This search goes through 11 crystals of four elements to find one with a band gap of 1.59 eV, within 0.20 eV. The band gap is calculated with HSEsol in VASP, one candidate at a time. One detail to keep in mind is that the crystal structures were relaxed with r2SCAN before these calculations were made. The following table shows the mean atomic mass of each candidate, known in advance.

| candidate | structure | mean atomic mass (u) |
|---|---|---|
| Ge2BiSbTe5 | Cm | 123.8 |
| Sn4PbTe3S2 | I4mm | 112.9 |
| Rb2AgSbCl6 | Fm-3m | 61.3 |
| Mg2Zn2CdO5 | Imm2 | 37.2 |
| NaSr2SiCl | P4mm | 52.4 |
| NaLaZr2O6 | Amm2 | 44.0 |
| Ag2HgSiTe4 | I-42m | 119.4 |
| ZrTi2Pb3O9 | Pmm2 | 63.5 |
| Zn3CdHgS5 | R3m | 66.9 |
| MgZrAl2O6 | R32 | 26.5 |
| ZnAlSbS | R3m | 61.5 |

Since earlier results for crystals of four elements show that a higher mean atomic mass mostly comes with a smaller band gap, the mean atomic mass gives us a hint about where to look. The first candidate is MgZrAl2O6, and its band gap comes out as 5.33 eV. Because the result is too high, we choose Zn3CdHgS5, whose mean atomic mass of 66.9 u is higher. Its result is 1.66 eV. This is the crystal we were looking for, so the search is finished.